Search over biaxial strain in the (0001) plane for a target mean nearest-neighbour distance in Al2PN (P3m1)

The question was at which biaxial strain in the (0001) plane the mean nearest-neighbour distance of Al2PN (P3m1) reaches 2.0181 Å, within 0.0010 Å. We answered it with PBEsol calculations in Quantum ESPRESSO. The possible settings were -2.4, -1.2, 0, +1.2 and +2.4 %, and runs were restricted to these.

At 0 %, the first calculation gave 2.0253 Å.

Because stretching a crystal usually moves its atoms apart and the last result was too high, the next setting followed directly: -1.2 %. Its run gave 2.0187 Å.

The value was within the tolerance, so we stopped after two runs.